Among 16 crystals of space group Pmmm, we looked for a crystal whose formation energy came to −2.1005 eV/atom, to within 0.1000 eV/atom, running RPBE in SIESTA 5.4.2 for one candidate at a time. What we knew going in was the mean atomic mass of each candidate, shown below.

| candidate | mean atomic mass (u) |
|---|---|
| TiSi2SnO8 | 29 |
| HfSi2SnO8 | 40 |
| ZrNbSi2 | 60 |
| ZrTaSi2 | 82 |
| HfMoO4F2 | 47 |
| Cd3CS | 76 |
| Cd3SeC | 86 |
| MoSnO4F2 | 40 |
| Cd3TeC | 95 |
| ZrWO4F2 | 47 |
| Si2GeSnO8 | 31 |
| ZrTiSi2 | 49 |
| ZrMoO4F2 | 36 |
| AlInBi2 | 140 |
| TiTaPtRu | 131 |
| ZrHfSi2 | 81 |

Among crystals of space group Pmmm, earlier results showed a higher mean atomic mass mostly going with a higher formation energy, and that guided which candidate we picked.

The search began with Cd3CS, at 0.4399 eV/atom.

It was too high, so we went for a crystal with a lower mean atomic mass. That was TiSi2SnO8, at 29 u, and it came out at −2.0251 eV/atom.

So this was the crystal we had been looking for.